We look for a surface energy of 1.68 J/m², within 0.06 J/m², among 11 films with (001) faces. Each candidate is calculated in turn with SevenNet-0+D3(BJ) in SevenNet. Earlier calculations give the following values of mean nearest-neighbour distance for the candidates.

```
candidate	crystal structure	film	mean nearest-neighbour distance (Å)
BeO(001)	P4_2/mnm	12.1 Å	1.5912
MgSiO3(001)	C2/m	11.1 Å	1.6991
GeO2(001)	rutile	7.2 Å	1.8412
SnO2(001)	rutile	6.4 Å	2.0025
Mg2ZnO3(001)	Immm	4.5 Å	2.0811
ZrTiO4(001)	P2/c	5.1 Å	1.9260
CsI(001)	rock salt	15.3 Å	3.8233
RhAsTe(001)	P2_13	12.3 Å	2.4888
TaNO(001)	P2_1/c	5.1 Å	1.9160
ReTeS(001)	F-43m	15.3 Å	2.4684
ZrSO(001)	P2_13	8.5 Å	2.1763
```

The choice is guided by a trend seen earlier for films with (001) faces. Those with a larger mean nearest-neighbour distance mostly show a lower surface energy.

First calculated: GeO2(001), giving 2.27 J/m². The result is too high. We move to a crystal with a larger mean nearest-neighbour distance, ReTeS(001) (2.4684 Å), which gives 0.65 J/m². A linear estimate through the last two points gives a mean nearest-neighbour distance of about 2.0696 Å. The remaining crystal closest to that is Mg2ZnO3(001), at 2.0811 Å. It comes out at 2.64 J/m². From the last two results, a straight line meets the target at a mean nearest-neighbour distance of roughly 2.2679 Å. Among those left, ZrSO(001) is nearest with 2.1763 Å, and its result is 1.63 J/m². Since this lies within the tolerance, the search ends with this crystal.